### Search over biaxial strain in the (010) plane for a chosen mean nearest-neighbour distance of YSc2AlN4 (C2/m)

This section searches for the biaxial strain in the (010) plane at which YSc2AlN4 (C2/m) has a mean nearest-neighbour distance of 2.1931 Å, within 0.0005 Å. The runs use PBEsol in VASP 6.6.1. The data set covers -1, 0, +1 and +2 % and no intermediate settings.

The search opens with a run at 0 %, which gives 2.1905 Å. So far the result is too low, and stretching a crystal usually moves its atoms apart. This points to +2 % as the next setting. It gives 2.1941 Å. A straight line through the last two runs reaches the target at about +1.4 %. The nearest available setting is +1 %, which gives 2.1929 Å. Since this lies within the tolerance of the target, no further runs are needed.

All runs from the description above are collected here in the order of execution.

\begin{tabular}{lr}
\hline
strain (\%) & mean nearest-neighbour distance (Å) \\
\hline
0 & 2.1905 \\
2 & 2.1941 \\
1 & 2.1929 \\
\hline
\end{tabular}